## Ionisation energy of films with (001) faces: search for a target value

Calculations with HSE06@PBE in GPAW determine the ionisation energy of 12 films with (001) faces, one at a time, until one comes to 4.822 eV, within 0.200 eV. Geometries were taken from a prior relaxation with PBE.

Earlier calculations give the band gap for every candidate, as listed below.

| candidate | crystal structure | film | band gap (eV) |
|---|---|---|---|
| BaAg2SnSe4(001) | I222 | 8.6 Å | 1.834 |
| NaBiSe2(001) | Fd-3m | 9.1 Å | 1.846 |
| KNaTe(001) | Pnma | 14.1 Å | 2.494 |
| PbSe(001) | rock salt | 15.5 Å | 1.139 |
| BaSiN2(001) | Cmce | 7.7 Å | 2.689 |
| ZrGeSeO3(001) | – | 11 Å, Se at the surface | 1.192 |
| LiAlO2(001) | P4_12_12 | 4.7 Å | 5.082 |
| KF(001) | rock salt | 8.1 Å | 7.084 |
| ZrO2(001) | P2_1/c | 8.0 Å | 5.841 |
| Ga2Ge2O7(001) | C2/c | 13.9 Å | 4.444 |
| MoPbO4(001) | I4_1/a | 12.3 Å | 4.192 |
| Ba2HfO4(001) | I4/mmm | 6.8 Å | 3.890 |

Among films with (001) faces, a larger band gap has mostly gone with a higher ionisation energy in earlier results. The search uses this to pick the next candidate.

For LiAlO2(001), the first candidate, the ionisation energy comes out as 7.348 eV. Since the value is above the target, KNaTe(001) is chosen for its smaller band gap of 2.494 eV. Its result is 4.062 eV. By a straight line through the two latest results, the target lies near a band gap of 3.093 eV. The nearest remaining candidate is BaSiN2(001), with 2.689 eV, which gives 3.801 eV. BaSiN2(001) goes against the rule of thumb and moves away from the target. Other factors than the band gap play a part, and the search goes on. Since the value is below the target, Ba2HfO4(001) is chosen for its larger band gap of 3.890 eV. Its result is 4.831 eV. This crystal meets the target of 4.822 eV, so the search stops here.